Target: a minimum direct gap of 5.3 eV within 0.1 eV, among 11 crystals with the cubic perovskite structure. Each candidate was calculated individually with HSE06+D3(BJ) using VASP 6.6.1. Structural relaxation was carried out beforehand with r2SCAN.

Each candidate is listed below with its mean atomic mass, which was available before the search.

| candidate | mean atomic mass (u) |
|---|---|
| CsBaH3 | 54.65 |
| CsCaH3 | 35.20 |
| SrGeO3 | 41.65 |
| CsPbI3 | 144.16 |
| AlBiO3 | 56.79 |
| CsSrH3 | 44.71 |
| CsCdCl3 | 70.33 |
| SrSiO3 | 32.74 |
| CsPbBr3 | 115.96 |
| CsSnCl3 | 71.59 |
| SrSnO3 | 50.87 |

For crystals with the cubic perovskite structure, earlier results indicate that the minimum direct gap tends to be smaller when the mean atomic mass is higher. This was used to select the next candidate.

For AlBiO3, the first candidate, the calculated minimum direct gap is 2.9 eV. Since the value falls short of the target, SrSiO3 was taken next because of its lower mean atomic mass of 32.74 u. The result is 5.3 eV. With 5.3 eV, SrSiO3 satisfies the target of 5.3 eV. In total, two runs were made.